# Selecting from silver-doped crystals by substitution energy

Which of 12 silver-doped crystals has a substitution energy of 4.45 eV, within 0.20 eV? The substitution energy is calculated with r2SCAN in the unnamed code, one candidate at a time.

Earlier calculations give the distance to the site's neighbours of each candidate:

```
candidate	crystal structure	defect	mean distance to neighbours (Å)
VPt3	Cu3Au type	Ag-doped, cell of 32 atoms	2.780
Cu3PSe4	Pmn2_1	Ag-doped, cell of 32 atoms	2.620
Al2Ir	P4/mmm	Ag-doped, cell of 24 atoms	2.657
GeTe	R3m	Ag-doped, cell of 32 atoms	3.072
Y3Pt4	R-3	Ag-doped, cell of 28 atoms	2.925
WO3	P4/ncc	Ag-doped, cell of 32 atoms	1.988
Zn4CdTe4Se	Imm2	Ag-doped, cell of 50 atoms	2.702
Ti4O5	I4/m	Ag-doped, cell of 36 atoms	2.295
InN	wurtzite	Ag-doped, cell of 36 atoms	2.235
Co2CuS4	spinel	Ag-doped, cell of 28 atoms	2.382
MgCu2GeTe4	I-42m	Ag-doped, cell of 40 atoms	2.756
ZnHg2Te3	C2	Ag-doped, cell of 24 atoms	2.721
```

Guiding the choice is a trend from earlier results for silver-doped crystals: those with a larger distance to the site's neighbours mostly have a lower substitution energy.

For Ag-doped GeTe, the first candidate, the substitution energy is 0.02 eV. With the value too low, Ag-doped ZnHg2Te3 is tried next for its smaller distance to the site's neighbours of 2.721 Å. Result: 0.59 eV. Below target, so the search moves to a smaller distance to the site's neighbours: Ag-doped Ti4O5 at 2.295 Å gives 4.54 eV. This crystal is the one sought, matching 4.45 eV. The search ends after three runs.